Finding the biaxial strain in the (11-20) plane that gives Ti3Ta3Al2C4 (P-3m1) the right volume per atom

To settle which biaxial strain in the (11-20) plane yields a volume per atom of 12.81 Å³ for Ti3Ta3Al2C4 (P-3m1), within 0.03 Å³, a series of PBE calculations was run in GPAW. Runs are available at -1.6, -0.8, 0, +0.8 and +1.6 % and at no other settings.

Starting at +1.6 %, the calculation returns 13.43 Å³. So far the result is too high. Physics offers a guide here: stretching a crystal usually gives it more volume. Following that hint, the next run uses 0 % and yields 13.11 Å³. A linear estimate from the last two runs points to roughly -1.50 %, so the next run uses the nearest available setting, -1.6 %, and yields 12.80 Å³. With that, the target of 12.81 Å³ is met within the tolerance, and three runs turned out to be enough.